Among 11 crystals of space group I4/mmm, we look for a shear modulus of 45.28 GPa, within 5.00 GPa, and run LDA in GPAW on one candidate at a time.

The table below lists the volume per atom of every candidate from earlier calculations.

\begin{tabular}{lr}
\hline
candidate & volume per atom (Å³) \\
\hline
NbW2 & 15.8 \\
Ge & 23.6 \\
SrCu2Se2 & 18.8 \\
BaPd2P2 & 18.0 \\
C & 5.8 \\
Si & 20.9 \\
CuAgSn & 17.2 \\
W2Mo & 15.2 \\
Sr2Hg & 35.3 \\
TaW2 & 15.9 \\
SnPb2TeSe2 & 28.2 \\
\hline
\end{tabular}

Earlier work on crystals of space group I4/mmm shows the shear modulus mostly falling as the volume per atom rises, so candidates with a larger volume per atom are expected to have a lower shear modulus. We begin with C, which gives 435.04 GPa. Since the value lies above the target, we choose a larger volume per atom and calculate SnPb2TeSe2 (28.2 Å³), which gives 29.83 GPa. Since the value lies below the target, we choose a smaller volume per atom and calculate Si (20.9 Å³), which gives 45.60 GPa. This crystal meets 45.28 GPa, and the search concludes.